The question addressed here is which share of N replaced by C gives Hf2Ti2NbN5 (Imm2) a formation energy of -1.3655 eV/atom, to within 0.0400 eV/atom. Runs are carried out with SevenNet-0 in SevenNet. The available runs are restricted to 0, 40, 60, 80 and 100 %.

The first run, at 0 %, gives -1.6362 eV/atom. The first run was made at one end of the range of settings, and its value came out too low. Only settings on one side of it therefore remain, so 40 % was run next, giving -1.3898 eV/atom. The result is within tolerance, which concludes the search.